The question is which biaxial strain in the (100) plane gives LiPSe2 (Cc) a mean nearest-neighbour distance of 2.4064 Å, within 0.0005 Å. Runs at several settings with PBE in VASP answer it. For reference, the available settings are 0, +0.8, +1.6 and +2.4 %, and no others.

A first run is made at 0 %. The result is 2.3989 Å. The value so far is too low. Since stretching a crystal usually moves its atoms apart, the next run moves to +0.8 %, which gives 2.4028 Å. A linear estimate from the last two runs puts the target near +1.54 %. The closest setting that can be used is +1.6 %, and it gives 2.4061 Å. The result meets the target within the tolerance, which ends the search after three runs.

The following table gathers these runs in the sequence in which they were performed.

| strain (%) | mean nearest-neighbour distance (Å) |
|---|---|
| 0 | 2.3989 |
| 0.8 | 2.4028 |
| 1.6 | 2.4061 |